Target: a change in volume per atom of −0.6 % for AlGaIn2S6 (P-6m2), within 0.1 %. Setting varied: pressure. Method: r2SCAN in VASP 6.6.1. Keep in mind that the calculations are available at 0.5, 1, 1.5 and 2 GPa and at no other settings.

We start at 2 GPa. This gives −2.2 %. Starting from an extreme setting, the first result was too low. Settings on that side are exhausted by definition, so we move inward to 1.5 GPa. The result there is −1.7 %. The last two runs suggest, by a straight line, a setting of about 0.40 GPa. At 0.5 GPa, the closest available, the result is −0.6 %. This is acceptably close to the target of −0.6 %, so the search is complete.